Task: find the biaxial strain in the (0001) plane at which the density of SiSn (wurtzite) reaches 4.358 g/cm³, within 0.008 g/cm³. Calculations with AM05 in ABINIT answer this. The available settings are 0, +0.75, +1.5 and +2.25 %, and nothing in between can be run.

Starting at 0 % yields 4.515 g/cm³. Current value: too high. It is known that stretching a crystal usually lowers its density. Accordingly, +0.75 % comes next and gives 4.460 g/cm³. Drawing a straight line through the last two results puts the target at about +2.14 %. The run at +2.25 %, the nearest setting, gives 4.359 g/cm³. That is within the tolerance of the target, so the search ends.